A target band gap among crystals of space group P2_1/c

Which of 9 crystals of space group P2_1/c has a band gap of 3.967 eV, within 0.200 eV? We calculate the band gap for one candidate at a time with PBE0@PBE in GPAW. The geometries were taken from an earlier relaxation carried out with PBEsol.

For guidance, the table below gives the known mean atomic mass of every candidate.

```
candidate	mean atomic mass (u)
Zn3N2O8	27.1
SnSiO4	35.1
ZrSe2	83.1
CsHSO4	32.9
ZrS2	51.8
TaNO	70.3
Zn3Sb2O8	43.7
Sr2CaWO6	49.5
ZrO2	41.1
```

Among crystals of space group P2_1/c, earlier results indicate that the mean atomic mass and the band gap tend to move in opposite directions. This is used to guide the choice.

Our first calculation, for SnSiO4, yields 4.718 eV. The last result is too high, which points to a crystal with a higher mean atomic mass. For ZrO2, with 41.1 u, we get 6.312 eV. Here the trend fails: ZrO2 lands further from the target, so factors other than the mean atomic mass must play a part. The search goes on. Since the result is above the target, the next candidate should have a higher mean atomic mass. We pick TaNO (70.3 u), which gives 3.949 eV. This crystal fits the target of 3.967 eV, which ends the search.